The task is to find which of 11 crystals with the cubic Laves structure has a maximum zone-centre phonon frequency without LO shift of 78.70 cm⁻¹, within 8.00 cm⁻¹. The maximum zone-centre phonon frequency without LO shift is calculated with SevenNet-0 in SevenNet 0.13.0, one candidate at a time. For each candidate, the bulk modulus is already known from previous calculations, and the table below gathers them.

| candidate | bulk modulus (GPa) |
|---|---|
| KSn2 | 30.8 |
| ThNi2 | 126.2 |
| ZrCo2 | 166.8 |
| ZrMn2 | 173.0 |
| KP2 | 89.1 |
| TaFe2 | 158.2 |
| GdCd2 | 43.7 |
| MgZn2 | 55.5 |
| ZrFe2 | 147.1 |
| KPb2 | 21.3 |
| Co2Mo | 265.6 |

In earlier results for crystals with the cubic Laves structure, the crystals whose bulk modulus is higher mostly have a maximum zone-centre phonon frequency without LO shift that is higher. This trend guides the choice.

For ThNi2, the first candidate, the calculation gives a maximum zone-centre phonon frequency without LO shift of 202.68 cm⁻¹. This is too high, so the next candidate should have a lower bulk modulus: KPb2, with a bulk modulus of 21.3 GPa. It gives 77.86 cm⁻¹. The calculation for KPb2 gives 77.86 cm⁻¹, which meets the target. In all, two runs were needed.